Locating a target band gap among crystals that contain aluminium

A band gap of 1.51 eV, to within 0.10 eV, is the aim of a search among 11 crystals that contain aluminium. Candidates are calculated one at a time with HSE06+D3(BJ) in VASP. Relaxation of the structures had been carried out beforehand with PBEsol.

The table below gives the mean atomic mass, which is known beforehand for each candidate.

```
candidate             mean atomic mass (u)
AlBAsN (R3m)                            32
Ga3AlAs4 (P3m1)                         67
AlB2N3 (P3m1)                           15
Na3AlP2 (Ibam)                          26
AlP (wurtzite)                          29
Al3SbAs2 (P3m1)                         59
AlIn4As3N2 (C2)                         74
Al2GaIn3Sb3As3 (Cm)                     88
Al3GaSbAs3 (Ima2)                       62
AlGaPN (P3m1)                           35
Al3Tl3SbAs2P3 (P31m)                    88
```

The choice is guided by earlier results for crystals that contain aluminium, in which those with a higher mean atomic mass mostly have a smaller band gap.

Al3GaSbAs3 is calculated first and yields 1.30 eV.

This is too low, so a crystal with a lower mean atomic mass is taken next: Al3SbAs2, with 59 u. It gives 1.44 eV.

With this result, the search is concluded. This crystal meets the target.